This page records a search for the biaxial strain in the (0001) plane that brings the strain normal to the plane of Co3Cu2 (P3m1) to -1.745 % (tolerance 0.200 %), using MEAM in LAMMPS 22 Jul 2025. I have -2, -1, +1 and +2 % to choose from when setting up runs, and nothing in between.

First run: -2 %, result 1.853 %. The result so far is too high. Since a crystal that is stretched in a plane usually gets thinner across it, I moved to -1 %, which gives 0.924 %. By a straight line through the two latest results the target lies at about +1.9 %. At +2 %, the closest available, I get -1.825 %. That is within the tolerance, so the search ends here.

All runs mentioned so far, in the order I made them:

| strain (%) | normal strain (%) |
|---|---|
| -2 | 1.853 |
| -1 | 0.924 |
| 2 | -1.825 |